Which biaxial strain in the (100) plane puts the minimum direct gap of Si2GeSnO8 (Imm2) at 2.74 eV, allowing 0.03 eV either way? Runs with PBEsol in GPAW provide the answer. Runs were possible at a fixed set of values, namely -1.2, 0, +1.2 and +2.4 %.

The search begins at 0 %, which gives 2.54 eV. So far the value is too low. To learn which way to move, we also run at +1.2 %. That gives 2.31 eV.

By a linear estimate, the target lies near -1.0 %. The next run uses the closest setting, -1.2 %. It returns 2.75 eV. That is within the tolerance, so the search ends here.